Among 13 crystals of space group P31m, we seek one whose mean nearest-neighbour distance is 2.7742 Å within 0.0300 Å, calculating candidates one by one with r2SCAN in VASP.

For each candidate, the mean atomic mass is available beforehand, as shown below.

| candidate | mean atomic mass (u) |
|---|---|
| SiGe6Sn5 | 88 |
| SiGe8Sn3 | 80 |
| TiW3Si2C6 | 61 |
| Cd5HgSe6 | 103 |
| Ta5NbC3 | 115 |
| In6As5N | 90 |
| HfWN | 125 |
| Al3Ga2InAs6 | 65 |
| Al3B3SbP2N3 | 28 |
| MgCd3Cu2O6 | 49 |
| PtBi2 | 204 |
| Al5InN6 | 28 |
| Cd5CuO6 | 60 |

In earlier results for crystals of space group P31m, the mean atomic masses and mean nearest-neighbour distances have mostly risen together, a higher mean atomic mass usually meaning a larger mean nearest-neighbour distance. The selection follows this pattern.

1. Starting with Al5InN6, one obtains a mean nearest-neighbour distance of 1.9045 Å.
2. As the result falls short of the target, the next candidate should have a higher mean atomic mass. HfWN, with 125 u, yields 2.1340 Å.
3. To raise the result, a candidate with a higher mean atomic mass is needed, and PtBi2 (204 u) is calculated next, giving 2.7865 Å.

This is the crystal that was sought, and the search ends after three runs.